Search over biaxial strain in the (100) plane for the target band gap of Ga3AlAs4 (I-42m)

At what biaxial strain in the (100) plane does the band gap of Ga3AlAs4 (I-42m) reach 1.25 eV, within 0.01 eV? Calculations with r2SCAN in VASP 6.6.1 were used to find out. Calculations are available only at the following settings: 0, +0.5, +1 and +1.5 %.

The first run, at 0 %, gives 1.33 eV. The first run sat at one end of the available settings and its value came out too high. That leaves only the settings on one side, so the next run uses +1 %, which gives 1.18 eV. From the last two runs, a linear estimate places the target at about +0.53 %. At +0.5 %, the closest available setting, the result is 1.25 eV. This is within the tolerance of the target, so the search stops here after three runs.